Goal: a density of 7.739 g/cm³ for Ba2TiTaO6 (Fm-3m), within 0.009 g/cm³, by adjusting the pressure. All runs use WC in Quantum ESPRESSO. The workflow only runs at a fixed set of settings, so I can choose among 0, 1.5, 3 and 4.5 GPa and no other values.

The first run, at 0 GPa, gives 7.563 g/cm³. So far the result has been too low. Pressure raises the density, which is why I chose 3 GPa for the next run. The result was 7.685 g/cm³. From the last two runs, a linear estimate gives roughly 4.3 GPa. I use 4.5 GPa, as close as the settings allow, and get 7.743 g/cm³. With that, the target is met and no further runs are needed.